The task is to find the biaxial strain in the (001) plane at which MgSb2O6 (P4_2/mnm) has a mean nearest-neighbour distance of 1.9931 Å, within 0.0009 Å. The calculations are carried out with PET-OMat-S+D3(BJ) in UPET 0.3.1. Calculations can only be run at the following settings: -1.5, 0, +1.5 and +3 %.

A first run at 0 % yields 2.0083 Å.

The value so far is too high. Since stretching a crystal usually moves its atoms apart, the next setting should be -1.5 %, which gives 1.9934 Å.

As this falls within the tolerance, we stop the search, having made two runs in total.